## Target Fermi velocity search across crystals of three elements

Which of 10 crystals of three elements reaches a Fermi velocity of 3.9 ×10⁵ m/s, within 0.2 ×10⁵ m/s? We compute candidates one by one using PBEsol+SOC in FLEUR MaX-R8.1. Before these calculations, another method, r2SCAN, relaxes the crystal structures. The mean atomic mass is already known for every candidate:

\begin{tabular}{lrr}
\hline
candidate & structure & mean atomic mass (u) \\
\hline
Zr2TiIn & P4/mmm & 86.3 \\
Zr2TiZn & P4/mmm & 73.9 \\
TaNbW2 & Heusler & 160.4 \\
TiTaW2 & Heusler & 149.1 \\
RuMoGe & P-6m2 & 89.9 \\
TaWMo2 & P2/m & 139.2 \\
Zr2TiAl & P4/mmm & 64.3 \\
TaRuGe & P-6m2 & 118.2 \\
NbRuGe & P-6m2 & 88.9 \\
VRuGe & P-6m2 & 74.9 \\
\hline
\end{tabular}

The choice follows a trend from earlier results: in crystals of three elements, the mean atomic mass and Fermi velocity mostly rise together, so a higher mean atomic mass points to a higher Fermi velocity.

Starting candidate RuMoGe. Result: 5.1 ×10⁵ m/s. That is too high, so we move to a crystal with a lower mean atomic mass: Zr2TiAl, at 64.3 u. It gives 3.2 ×10⁵ m/s. The linear estimate from the last two results points to a mean atomic mass near 73.7 u. The closest remaining candidate is Zr2TiZn, at 73.9 u. Result: 2.6 ×10⁵ m/s. This does not fit the rule of thumb: Zr2TiZn lands further from the target. Other things besides the mean atomic mass matter, so we keep searching. We need a higher value and turn to NbRuGe, with a higher mean atomic mass of 88.9 u. It returns 5.5 ×10⁵ m/s. A straight line through the last two results puts the target at a mean atomic mass of about 80.6 u. Of the candidates left, VRuGe comes nearest (74.9 u) and gives 3.9 ×10⁵ m/s. This is the crystal we want, and the search ends.